Target minimum direct gap within crystals of three elements: candidate search

Sought is the crystal among 15 crystals of three elements with a minimum direct gap of 2.319 eV, within 0.100 eV. The minimum direct gap is calculated one candidate at a time with MS2 in VASP. Prior to these calculations, the structures had been relaxed with PBEsol. The mean atomic mass, already known for each candidate, is listed below.

| candidate | structure | mean atomic mass (u) |
|---|---|---|
| TiSi2O6 | C2 | 22 |
| K2HgO2 | I4/mmm | 62 |
| LiSbTe2 | R-3m | 96 |
| Si2GeN4 | Pm | 26 |
| Ti2SnO6 | C222 | 34 |
| Ga2SbAs | P-4m2 | 84 |
| HfTi3O8 | C2/m | 38 |
| GeSnO4 | Cmmm | 43 |
| Si4SnC5 | I-4 | 29 |
| BaSb2O6 | P-31m | 53 |
| Ce2TiO6 | P-3m1 | 47 |
| ScAlO3 | I4/mcm | 24 |
| AlHSe2 | Pnma | 46 |
| ZrGeO4 | Cmmm | 38 |
| Os4Si3Ge | R3 | 115 |

Earlier results for crystals of three elements show that those with a higher mean atomic mass mostly have a smaller minimum direct gap. This is used to guide the choice of candidates.

ScAlO3 is calculated first, giving 3.133 eV.

Too high. A higher mean atomic mass is chosen next, that of GeSnO4 (43 u), which yields 1.347 eV.

A linear estimate from the last two results places the target near a mean atomic mass of 33 u. The closest remaining candidate, Ti2SnO6 at 34 u, yields 3.897 eV.

Since the value is too high, HfTi3O8 is calculated next for its higher mean atomic mass of 38 u. The result is 2.320 eV.

This matches 2.319 eV within the tolerance, so the search is concluded with this crystal.